The task is to find the biaxial strain in the (111) plane at which the band gap of Y2Ti2O7 (Fd-3m) reaches 3.265 eV, within 0.005 eV. SCAN calculations in VASP provide the answer. These calculations use structures previously relaxed with r2SCAN. The available runs cover -1.6, -0.8, 0, +0.8 and +1.6 % and no settings in between.

We start at 0 % and obtain 3.329 eV. With the value too high and only one run done, we test -0.8 % to find the direction. It returns 3.354 eV.

From the last two runs, a linear estimate gives about +2.05 %. The closest setting is +1.6 %, and it gives 3.265 eV. That meets the target of 3.265 eV within the tolerance, and the search stops.